Screening crystals that contain arsenic for a target band gap

Calculations with optB86b-vdW in VASP were run on one candidate at a time to find which of 10 crystals that contain arsenic had a band gap of 0.96 eV, within 0.04 eV. The geometries had been relaxed with a different method, PBE, prior to these calculations. Each candidate is listed below with its mean atomic mass, which was known before the search.

<table>
<tr><th>candidate</th><th>structure</th><th>mean atomic mass (u)</th></tr>
<tr><td>Ba3Zn2As4</td><td>C2/m</td><td>93.60</td></tr>
<tr><td>Ga4SbAs2P</td><td>Cm</td><td>72.68</td></tr>
<tr><td>Al4SbAs2P</td><td>Cm</td><td>51.31</td></tr>
<tr><td>In4SbAs2P</td><td>Cm</td><td>95.23</td></tr>
<tr><td>TaAsO4</td><td>Cmmm</td><td>53.31</td></tr>
<tr><td>In4AsP3</td><td>Cm</td><td>78.39</td></tr>
<tr><td>Al2InAs3</td><td>P3m1</td><td>65.59</td></tr>
<tr><td>Mg4As2O9</td><td>P-3</td><td>26.07</td></tr>
<tr><td>InAsTeS2</td><td>Imm2</td><td>76.29</td></tr>
<tr><td>ZnGeAsP</td><td>R3m</td><td>60.98</td></tr>
</table>

For crystals that contain arsenic, earlier results indicated that band gap mostly fell as mean atomic mass rose, with a higher mean atomic mass giving a smaller band gap. Candidates were chosen accordingly. For the first candidate, InAsTeS2, the calculated band gap was 0.25 eV. The result was below the target, so the next candidate had a lower mean atomic mass. This was Al4SbAs2P (51.31 u), which gave 0.96 eV. The target was met by Al4SbAs2P, at 0.96 eV, after two runs in total.